### Control of the density of HfN (rock salt) by way of the pressure

At which pressure does the density of HfN (rock salt) reach 14.530 g/cm³, within 0.050 g/cm³? Calculations with PBE in Quantum ESPRESSO 7.5 are used to find out. The accessible settings are limited to 0, 5, 10 and 20 GPa.

Run one is made at 0 GPa and gives 13.633 g/cm³. The current result is too low, and pressure raises the density. This points to 10 GPa as the next setting. The run there gives 14.117 g/cm³. The last two runs, joined by a straight line, meet the target near 18.5 GPa. Of the available settings, 20 GPa is closest. It gives 14.555 g/cm³. The search ends here, after three runs. The result is within the tolerance.